Among 8 sheets that contain tellurium, which has an ionisation energy of 4.395 eV, within 0.040 eV? To find out, we calculated the ionisation energy of one candidate at a time with LDA in PySCF 2.15.1. We did not relax the structures again. They had already been relaxed with PBEsol. For each candidate, the band gap is already known from earlier calculations, as listed below.

| candidate | band gap (eV) |
|---|---|
| PtTe2 | 0.8 |
| BiSb3Te6 | 0.7 |
| Sn4TeSe3 | 0.6 |
| Ge8Te4Se3S | 0.5 |
| Bi3Sb3Te2Se3S4 | 0.7 |
| GeSnBi4Te8 | 0.6 |
| Ge2TeSe | 0.5 |
| Ge4TeSe3 | 0.8 |

The choice is guided by earlier results for sheets that contain tellurium: those with a larger band gap mostly also have a higher ionisation energy. A first calculation for PtTe2 gives 4.917 eV. This is above the target, so we turned to BiSb3Te6, whose band gap of 0.7 eV is smaller. Its result is 5.230 eV. The rule of thumb fails for BiSb3Te6, whose result lies further from the target. The band gap alone does not determine the outcome, so we proceed with further candidates. Since the result is too high, we moved to a smaller band gap and calculated Ge2TeSe (0.5 eV), obtaining 4.307 eV. Too low a value calls for a larger band gap. The next candidate is Sn4TeSe3, at 0.6 eV, and it gives 4.359 eV. With this result, the crystal is identified after four runs.